**Which of the crystals of space group C2/m that contain oxygen has the wanted volume per atom?**

Which of 12 crystals of space group C2/m that contain oxygen has a volume per atom of 11.193 Å³, within 0.400 Å³? The volume per atom is calculated with MACE-MPA-0 in MACE, one candidate at a time.

The mean atomic mass of each candidate is already known and is listed below:

```json
[
  {"candidate": "LaTaPb2O6", "mean atomic mass (u)": 83.0},
  {"candidate": "Bi4SbBrO4", "mean atomic mass (u)": 110.2},
  {"candidate": "Y4PIO4", "mean atomic mass (u)": 57.7},
  {"candidate": "NbInO4", "mean atomic mass (u)": 45.3},
  {"candidate": "TaGaN2O", "mean atomic mass (u)": 58.9},
  {"candidate": "LuAlO3", "mean atomic mass (u)": 50.0},
  {"candidate": "Sc2InCu3O6", "mean atomic mass (u)": 40.9},
  {"candidate": "HfGe3O8", "mean atomic mass (u)": 43.7},
  {"candidate": "Sr2ZrHfS4O2", "mean atomic mass (u)": 60.5},
  {"candidate": "Ba2SnPbO6", "mean atomic mass (u)": 69.7},
  {"candidate": "Li3SbAs2O6", "mean atomic mass (u)": 32.4},
  {"candidate": "Al4SiO8", "mean atomic mass (u)": 20.3}
]
```

The choice is guided by earlier results for crystals of space group C2/m that contain oxygen, where a larger volume per atom is mostly found together with a higher mean atomic mass.

Starting with HfGe3O8, the result is 10.398 Å³.

With the value below the target, LuAlO3 is chosen for its higher mean atomic mass of 50.0 u. It yields 11.425 Å³.

That is within the tolerance, so this crystal is the answer, found after two runs.